### Searching among crystals of space group P3m1 for a target Debye temperature

Out of 9 crystals of space group P3m1, we wanted the one whose Debye temperature is 119 K, give or take 9 K. Each candidate was calculated in turn with PET-OMat-S, using UPET. The table below lists the mean nearest-neighbour distance for each candidate, as known from earlier calculations.

| candidate | mean nearest-neighbour distance (Å) |
|---|---|
| HfCrWN3 | 2.141 |
| CoNiPt | 2.516 |
| InNiAuSn | 2.648 |
| VSi3C4 | 1.902 |
| GaNiCu | 2.493 |
| Ga2CS | 2.089 |
| NiPd2IrSi2 | 2.403 |
| InAu2PdSb | 2.787 |
| TiTa3Co8 | 2.483 |

Among crystals of space group P3m1, a larger mean nearest-neighbour distance has mostly gone with a lower Debye temperature in earlier results. I used that to guide the choice.

The first candidate is HfCrWN3, and its Debye temperature comes out at 427 K. That is too high, so the next candidate should have a larger mean nearest-neighbour distance: CoNiPt, with a mean nearest-neighbour distance of 2.516 Å. It gives 381 K. The value is too high. Going to a larger mean nearest-neighbour distance leads to InAu2PdSb at 2.787 Å, which gives 117 K. That is close enough to 119 K, so the search stops with this crystal.